# Searching among crystals of space group P3m1 for a given minimum direct gap

Which of 17 crystals of space group P3m1 has a minimum direct gap of 3.4 eV, within 0.1 eV? The minimum direct gap is calculated with PBE in Quantum ESPRESSO, one candidate at a time.

The mean atomic mass of each candidate, known beforehand, is listed below.

```
candidate    mean atomic mass (u)
LiSbTeSe                    83.82
GaIn2AsP2                   72.71
ScInAsN                     62.18
Al5BN6                      19.15
AlGaIn2P4                   56.28
Si5Ge                       35.51
Mg2Cd4SeS5                  61.46
ScAl2Ga3N6                  32.68
Na2Li2Se3S                  41.10
AlGaB2N4                    21.79
Al2In4As3P3                 69.24
Mg3CdS4                     39.20
Al7GaN8                     23.17
ZnS                         48.72
Ti3Pt3SiGe2                100.24
La3Sc2InN6                  58.79
SiGe2                       57.78
```

Among crystals of space group P3m1, a higher mean atomic mass has mostly gone with a smaller minimum direct gap in earlier results, and the search uses this.

1. The first candidate is ScAl2Ga3N6, with a minimum direct gap of 2.5 eV.
2. Below the target. Next is Al5BN6, whose mean atomic mass is lower at 19.15 u, with a result of 4.0 eV.
3. The linear estimate is a mean atomic mass of about 24.56 u. Of the remaining candidates, Al7GaN8 comes closest with 23.17 u, and it gives 3.4 eV.

It meets the target 3.4 eV, and the search ends with this crystal.